The question is which biaxial strain in its plane brings the band gap of PtSn2Se2S4 (single layer) to 1.807 eV, with a tolerance of 0.008 eV. It is answered with r2SCAN calculations in the unnamed code. The available settings are limited to -1.6, -0.8, 0, +0.8 and +1.6 %.

The first run, at 0 %, gives 1.730 eV. This is below the target, and one run does not show which direction raises it, so a second run is made at -1.6 %. It gives 1.648 eV.

The last two runs define a straight line that meets the target at about +1.50 %. Running at the nearest available setting, +1.6 %, gives 1.804 eV. This run is within the tolerance. No further settings are tried.

For reference, all runs are tabulated below in the order of execution.

<table>
<tr><th>strain (%)</th><th>band gap (eV)</th></tr>
<tr><td>0</td><td>1.730</td></tr>
<tr><td>-1.6</td><td>1.648</td></tr>
<tr><td>1.6</td><td>1.804</td></tr>
</table>